**HfS2 (CdI2 type): setting the band gap by means of number of layers**

At which number of layers does HfS2 (CdI2 type) attain a band gap of 2.331 eV, within a tolerance of 0.020 eV? Calculations with GLLB-SC in GPAW 26.7.0 are used to answer this. All calculations were performed on structures that had been relaxed beforehand with PBE+D3(BJ). Calculations are available only at the following settings: 1, 2, 3 and 5 layers.

Starting at 3 layers, the value obtained is 2.154 eV.

The result lies below the target. To establish which way the value moves, a further run is made at 1 layer. It yields 2.325 eV. This value agrees with the target of 2.331 eV within the tolerance, so no further run is required.